The question is at which biaxial strain in the (0001) plane the density of GaAsO4 (P3_121) reaches 4.00 g/cm³, within 0.01 g/cm³. Calculations with SevenNet-l3i5 in SevenNet 0.13.0 answer it. Runs can be carried out at -2, -1, 0, +1 and +2 % and at no other settings.

We begin with a run at 0 %. This gives 3.95 g/cm³. The last value was too low. It is known that stretching a crystal usually lowers its density. We therefore try -1 %. With this setting the result is 4.01 g/cm³. That meets the target of 4.00 g/cm³. No further runs are needed. Between the runs, the value would be exactly 4.00 g/cm³ at about -0.83 %, by interpolation.